SrO (rock salt): adjusting share of Sr replaced by Pb to reach a target density

Target: a density of 10.367 g/cm³ for SrO (rock salt), with a tolerance of 0.300 g/cm³. The setting to vary is the share of Sr replaced by Pb, and the calculations use r2SCAN in VASP. We can only run the calculations at 0, 25, 50, 75 and 100 %.

The first run, at 75 %, gives 9.115 g/cm³. This falls short of the target. A second run at 50 % shows how the value responds, giving 7.769 g/cm³.

A linear estimate based on the last two runs gives 98 %. Next is 100 %, the closest available setting, with a result of 10.437 g/cm³. The value lies within the tolerance of the target, so no further runs are needed.